For GaIn3Se4 (P3m1), the strain along [11-20] under uniaxial stress giving a band gap of 0.839 eV within 0.010 eV is located with HSE06@PBE calculations in GPAW 26.7.0. Structures relaxed beforehand with PBE+D3(BJ) were used. The settings available for runs are limited to -2, -1, 0, +1 and +2 %.

A first run is made at -2 %, giving 1.130 eV. With the end of the range already tried and found too high, the remaining settings all lay on one side. Of these, -1 % was chosen next. It gave 1.060 eV. A linear estimate from the last two runs puts the target near +2.2 %. At +2 %, the closest setting available, 0.832 eV is obtained. This result lies within the tolerance of the target value, so no further runs were made.